Finding the pressure that gives C (diamond) a chosen Debye temperature

Which pressure gives C (diamond) a Debye temperature of 2133.81 K, to within 2.00 K? PET-OMAD-S runs in UPET settle this. Runs are possible only at the following settings: 0, 4, 8 and 12 GPa.

The search starts at 0 GPa, which gives 2107.62 K.

With the first run at the edge of the range already too low, the remaining candidates all lie on one side. The next is 8 GPa, with 2134.16 K.

The target 2133.81 K is met within the tolerance, and the search ends.